# Selection of a crystal by formation energy from crystals that contain hafnium

Among 10 crystals that contain hafnium, a crystal with a formation energy of −1.961 eV/atom, within 0.090 eV/atom, was sought by calculating the formation energy of one candidate after another with PBEsol in GPAW. The volume per atom of each candidate is known from earlier calculations and is listed in the following table.

```
candidate      structure  volume per atom (Å³)
Hf2SiGeO8           P2/m                  10.6
HfV3Si4               Pm                  14.0
HfTiPb2O6            R3m                  13.2
HfBeSi          P6_3/mmc                  13.9
SrHf7               Pmm2                  23.1
Hf2NiPtSi2        P2_1/m                  15.1
ZrHfN2          P6_3/mmc                  11.6
HfCoAs      half-Heusler                  16.8
Hf2N2O            I4/mmm                  17.2
KYHf2S6             Amm2                  24.2
```

For crystals that contain hafnium, earlier calculations indicate that the formation energy is mostly higher where the volume per atom is larger. The search made use of this. For Hf2SiGeO8, the first crystal calculated, the formation energy is −2.754 eV/atom. Too low a value calls for a larger volume per atom, so HfV3Si4, with 14.0 Å³, follows and gives −0.518 eV/atom. Drawing a straight line through the last two points suggests a volume per atom of roughly 11.8 Å³, and ZrHfN2, at 11.6 Å³, is the closest candidate left. Its value is −1.961 eV/atom. This crystal is therefore the one that was sought, and the search ended there.